**Solution: a crystal among crystals that contain silver with a set band gap**

The task is to find, among 12 crystals that contain silver, one whose band gap is 1.701 eV to within 0.050 eV. Each candidate is calculated separately with LAK in VASP 6.6.1. The crystal structures were relaxed beforehand with HSE06.

For all candidates, the mean atomic mass is known in advance:

| candidate | structure | mean atomic mass (u) |
|---|---|---|
| AgGaS2 | I-42d | 60.4 |
| Ag2SiSe3 | Cmc2_1 | 80.1 |
| LaGa2Ag3O6 | C2/m | 58.2 |
| CuAgSb2S4 | Pmn2_1 | 67.9 |
| SrAg2S2 | I4_1/amd | 73.5 |
| GaInCd4Ag2Se8 | Amm2 | 92.6 |
| Cu2AgC3S3N3 | Cm | 34.1 |
| Ag3TeC3S2N3 | Cm | 49.4 |
| CuAg2C3S3N3 | Cm | 37.8 |
| GaCd2AgSe4 | I-42m | 89.8 |
| AgSbS2 | Pnma | 73.4 |
| AlGaAg2S4 | I-4 | 55.1 |

Earlier results for crystals that contain silver show that those with a higher mean atomic mass mostly have a smaller band gap. This guides the choice. Our first choice is GaInCd4Ag2Se8, and its band gap is 1.092 eV. The value falls short of the target, which points to a crystal with a lower mean atomic mass. AgSbS2 has 73.4 u, and its calculation gives 1.726 eV. This crystal meets the target of 1.701 eV within the tolerance, so it is the one we wanted.